# Setting the volume per atom of Sc5Al3N8 (Pm) through the biaxial strain in the (001) plane

The question here is at which biaxial strain in the (001) plane the volume per atom of Sc5Al3N8 (Pm) reaches 10.19 Å³, within 0.03 Å³. I answered it with PBE calculations in VASP. Keep in mind that we can run it at -2.4, -1.6, -0.8 and 0 %, and at no other setting.

The first run was at 0 %, with a result of 10.42 Å³.

The value so far is too high. Since stretching a crystal usually gives it more volume, the next setting belongs on the side that corrects this, so I tried -1.6 %, which gives 10.14 Å³.

Between -1.6 % and 0 % the result passes the target, so -0.8 % was next. It came out at 10.28 Å³.

Neither -1.6 % nor -0.8 % gives a result within the tolerance, although they are neighbouring settings and 10.19 Å³ lies between their results. Of the two, -1.6 % comes closest, at 10.14 Å³. Drawing a straight line between the two results puts the target at about -1.31 %.